The aim of this experiment is to find the biaxial strain in its plane at which Ge2SeS (single layer) has a mean nearest-neighbour distance of 2.445 Å, with a tolerance of 0.001 Å. The runs use PBEsol in VASP 6.6.1. Calculations are available only at the following settings: -1.2, 0, +1.2 and +2.4 %.

Starting at 0 %, the result is 2.440 Å. The value is too low so far. To learn how it responds, the next run is at +1.2 %, giving 2.436 Å.

From the last two results a linear estimate of -1.5 % follows. The nearest available setting to this is -1.2 %, which gives 2.445 Å. The result lies close enough to the target of 2.445 Å, and the search stops after three runs.